### Thickness of a film with (11-20) faces required for a given work function of LuB2 (P6/mmm)

The thickness of a film with (11-20) faces is sought at which LuB2 (P6/mmm) has a work function of 3.465 eV, with a tolerance of 0.003 eV. Calculations with PBEsol in GPAW decide the question. Runs can be performed at 6.4, 8, 9.6 and 11.3 Å, and at no other setting.

The first run, at 8 Å, gives 3.472 eV.
This is too high. A single run does not show the direction of change, so a second run is made at 6.4 Å, giving 3.593 eV.
The value moved away from the target. The setting is therefore changed in the opposite direction, to 11.3 Å, giving 3.457 eV.
The runs at 8 Å and 11.3 Å bracket the target, so 9.6 Å, lying between them, is calculated next and gives 3.464 eV.
The deviation from 3.465 eV is within the tolerance. The search is complete after four runs.

The following table lists each run described above, in the order performed.

| thickness (Å) | work function (eV) |
|---|---|
| 8 | 3.472 |
| 6.4 | 3.593 |
| 11.3 | 3.457 |
| 9.6 | 3.464 |